The work function of TaPbSe2 (P-6m2) was to be brought to 4.13 eV, within 0.02 eV, by choosing the thickness of a film with (11-20) faces. Each run used AM05 in SIESTA 5.4.2. Before these calculations, the structures were relaxed with LDA. Runs were possible only at 5.1, 6.8, 8.5 and 10.2 Å.

Run 1 was made at 10.2 Å and gave 3.94 eV. The search opened at an extreme setting. The value there was under the target, so the next run moved inward to 8.5 Å, which yielded 3.99 eV. The last step went the right way but not far enough, so the next run was at 6.8 Å. It gave 4.12 eV. This was close enough to 4.13 eV to end the search. In total it took three runs.